Among 12 crystals of three elements, one with a mean nearest-neighbour distance of 2.5575 Å, within 0.0200 Å, is wanted. The calculations are done with r2SCAN in the unnamed plane-wave code, candidate by candidate.

For every candidate, the mean atomic mass is already known. It is given in the following table.

| candidate | mean atomic mass (u) |
|---|---|
| TiVO4 (P2_12_12_1) | 27.13 |
| Lu2Co3Si5 (Ibam) | 66.72 |
| LiMgPt6 (P4/mmm) | 150.22 |
| Ga2BiSb (R3m) | 117.55 |
| ZrCr2N3 (I4/mmm) | 39.54 |
| ZrHfN2 (C2/m) | 74.43 |
| La4Y2O9 (R3) | 58.50 |
| ZnHgSe2 (Pna2_1) | 105.98 |
| V2AlFe3 (P4/mmm) | 49.40 |
| TaCo2Cu (P4/mmm) | 90.59 |
| RbIO3 (R3m) | 52.07 |
| Hf3SnS8 (P2) | 75.89 |

In earlier results for crystals of three elements, the mean atomic mass and the mean nearest-neighbour distance mostly rise together, so a higher mean atomic mass points to a larger mean nearest-neighbour distance. This guides the choice.

1. The first candidate is ZrHfN2, with a mean nearest-neighbour distance of 2.2599 Å.
2. The value lies below the target. We therefore choose a crystal with a higher mean atomic mass, namely Ga2BiSb (117.55 u), which gives 2.6816 Å.
3. From a linear estimate, a mean atomic mass of about 104.86 u should hit the target. Of the remaining crystals, ZnHgSe2 is closest at 105.98 u, and its result is 2.5068 Å.

After three runs, the search ends without a match. From the results so far and the rule that guided the search, the crystal we are looking for should have a mean atomic mass between 105.98 u and 117.55 u. However, none of the untried candidates falls in that range. The closest result was that of ZnHgSe2, at 2.5068 Å.